**Tuning the minimum direct gap of WMo3S8 (Pmm2) by pressure**

At which pressure does the minimum direct gap of WMo3S8 (Pmm2) reach 1.30 eV, within 0.01 eV? PBE+D3(BJ) calculations in GPAW answer this. You can run the calculation at 0, 1.5, 3 and 4.5 GPa, but at no other setting.

The first run, at 4.5 GPa, gives 1.26 eV.

Since the first run, at an extreme setting, came out too low, the search can only move in one direction. 3 GPa is next and yields 1.31 eV.

The result is close enough to 1.30 eV, and the search ends here.